**Crystals with the Heusler structure: selection by lattice parameter a**

Target: a lattice parameter a of 6.3052 Å, within 0.0200 Å, among 12 crystals with the Heusler structure. Each candidate is calculated separately with LDA in VASP. Known mean atomic mass of the candidates:

| candidate | mean atomic mass (u) |
|---|---|
| TiTaRu2 | 107.74 |
| CoAg2Sn | 98.35 |
| ScHgPd2 | 114.60 |
| Li2CuBi | 71.60 |
| TiAlRu2 | 69.25 |
| Al2RhRu | 64.49 |
| TiVRu2 | 75.24 |
| TiMnCo2 | 55.17 |
| Mg2AgRh | 64.85 |
| Al2CoRu | 53.49 |
| TiNbRu2 | 85.73 |
| TiAlNi2 | 48.06 |

Earlier results for crystals with the Heusler structure show that those with a higher mean atomic mass mostly have a larger lattice parameter a. This guides the choice of candidates.

Starting with Al2RhRu gives 5.9038 Å. Since the result falls short of the target, the search turns to CoAg2Sn, whose mean atomic mass is higher, at 98.35 u. Its result is 6.3162 Å. This crystal satisfies the tolerance for the target value 6.3052 Å, which ends the search after two runs.